Screening films that contain oxygen for a target work function

Which of 11 films that contain oxygen has a work function of 3.58 eV, within 0.09 eV? We calculated the work function with PBEsol in VASP, one candidate at a time. The mean nearest-neighbour distance of each candidate, known from earlier calculations, is listed in the following table.

| candidate | crystal structure | film | mean nearest-neighbour distance (Å) |
|---|---|---|---|
| VRuO4(010) | P2_1/c | 9.5 Å | 1.85 |
| Ba6Y3Nb3Se4O14(110) | – | 9 Å, Se at the surface | 2.26 |
| CeZnSbO(100) | P4/nmm | 4.1 Å | 2.42 |
| HfWO4(100) | Cmmm | 10.1 Å | 1.96 |
| Mg10Zn3Cd2O15(100) | – | 13 Å, Cd at the surface | 2.07 |
| MnO(001) | rock salt | 6.5 Å | 2.17 |
| Ag3O4(010) | – | 9 Å, O at the surface | 2.00 |
| SrCuPbO4(001) | – | 12 Å, Pb at the surface | 2.07 |
| TaWO4(100) | Cmmm | 10.5 Å | 1.97 |
| Nd2O3(0001) | P-3m1 | 6.0 Å | 2.33 |
| Hf2TiC2O(110) | I4/mmm | 6.8 Å | 2.15 |

The choice of candidates was guided by earlier results for films that contain oxygen, in which a larger mean nearest-neighbour distance mostly goes with a smaller work function.

The calculation for Nd2O3(0001), taken first, gives 3.86 eV.

With the value above the target, the search moved to CeZnSbO(100), a crystal with a larger mean nearest-neighbour distance (2.42 Å), which gives 3.58 eV.

The result for CeZnSbO(100), 3.58 eV, lies within the tolerance, and the search ends after two runs.